# Searching films that contain arsenic for a chosen electron affinity

Which of 11 films that contain arsenic has an electron affinity of 4.51 eV, within 0.04 eV? We calculate the electron affinity of one candidate at a time with PBEsol in GPAW. The following table collects the band gap of each candidate, as known from earlier calculations.

```
candidate        crystal structure                    film  band gap (eV)
Al3InAs4(010)                   Cm                  10.2 Å           0.76
In3SbAsP(010)                   Cm                   6.5 Å           0.30
YAsO4(110)                I4_1/amd                   5.0 Å           3.57
Al4GaAs5(100)                  I-4                  18.0 Å           0.64
CaCdAsBr(11-20)              P-6m2                   7.2 Å           1.63
Al2BSbAs2(100)                Imm2                   7.8 Å           0.68
Si4AsN3O2(110)                   –  9 Å, As at the surface           0.87
MgGeAs2(110)                 I-42d                   6.3 Å           0.40
GaB2As3(110)                Cmc2_1                  10.7 Å           0.78
Al2GaAs3(100)                I-4m2                   6.0 Å           0.21
InAs(110)              zinc blende                   4.3 Å           1.49
```

The search draws on a trend in earlier results for films that contain arsenic. Those with a larger band gap mostly show a smaller electron affinity.

1. The first candidate is Al2BSbAs2(100), and its electron affinity comes out at 4.59 eV.
2. That is too high, so we pick a crystal with a larger band gap: Al3InAs4(010), with 0.76 eV. It gives 4.49 eV.

This is the crystal the search is after, found after two runs.